Among 9 crystals of space group I4mm that contain nitrogen, one with an elastic constant C11 of 517.4 GPa, within 6.0 GPa, was sought. Candidates were calculated one after another with MACE-MPA-0, using MACE. The following table lists the mean nearest-neighbour distance of every candidate, as obtained in earlier calculations.

| candidate | mean nearest-neighbour distance (Å) |
|---|---|
| ZrTi3VN5 | 2.0733 |
| ZrHfCrN3 | 2.1227 |
| ZrHfN2O | 2.0472 |
| ZrTi3NbN5 | 2.1056 |
| HfVCrN3 | 2.0088 |
| Hf3VCN3 | 2.2225 |
| ZrTi3TaN5 | 2.0998 |
| Hf2TiC2N | 2.2071 |
| ZrNbWN3 | 2.1532 |

The search was guided by a trend seen earlier for crystals of space group I4mm that contain nitrogen: where the mean nearest-neighbour distance was larger, the elastic constant C11 was mostly higher as well.

1. The search began with ZrTi3TaN5, which gave 448.9 GPa.
2. Since the value fell short of the target, the next candidate was ZrNbWN3, with a larger mean nearest-neighbour distance of 2.1532 Å. Its result was 513.6 GPa.

The search ended here, since this was the crystal that had been sought.